We look for a crystal among 12 nitrogen-doped crystals with a substitution energy of -1.6 eV, to within 0.3 eV. Each candidate is calculated separately, using PBE in Quantum ESPRESSO 7.5.

We start from the change in volume per atom of the candidates, taken from earlier calculations and collected in the table below.

| candidate | crystal structure | defect | change in volume (%) |
|---|---|---|---|
| Hf3TiC4 | R-3m | N-doped, cell of 32 atoms | -0.39 |
| Sr3Ti2SnO9 | P4/mmm | N-doped, cell of 30 atoms | 0.71 |
| Zr3O | R-3c | N-doped, cell of 32 atoms | 0.12 |
| La2O3 | P-3m1 | N-doped, cell of 30 atoms | 0.60 |
| TaC | zinc blende | N-doped, cell of 32 atoms | -0.38 |
| Cd2SnO4 | Imma | N-doped, cell of 28 atoms | 0.25 |
| Y2SiGeO7 | Cm | N-doped, cell of 33 atoms | 0.63 |
| Ta2O5 | Cmmm | N-doped, cell of 28 atoms | 0.57 |
| Ti3NbC4 | R-3m | N-doped, cell of 32 atoms | -0.35 |
| TaVC | P3m1 | N-doped, cell of 27 atoms | -0.43 |
| GeO2 | P3_121 | N-doped, cell of 27 atoms | 0.44 |
| LaTaO4 | Cmc2_1 | N-doped, cell of 24 atoms | -0.20 |

Among nitrogen-doped crystals, a larger change in volume per atom has mostly gone with a higher substitution energy in earlier results, and the search uses this to choose the next candidate.

For the first candidate, N-doped Hf3TiC4, the calculation gives -2.0 eV. That is too low, so the next candidate has a larger change in volume per atom: N-doped TaC, with -0.38 %. It gives -1.6 eV. Its result is within the tolerance, so the search stops here with this crystal as the answer.